Find the pressure for which the mean nearest-neighbour distance of K2ZrZnO4 (F-43m) equals 2.339 Å, within 0.003 Å. The calculations use PBEsol and run in SIESTA. The runs can be done at 0, 1.5, 3 and 6 GPa. No other settings are possible.

We start at 0 GPa. The result is 2.358 Å. The value so far is too high. We know that pressure usually brings the atoms closer together. So the next setting is 1.5 GPa, on the side this points to. It gives 2.339 Å. This meets the target of 2.339 Å within the tolerance. The search took two runs.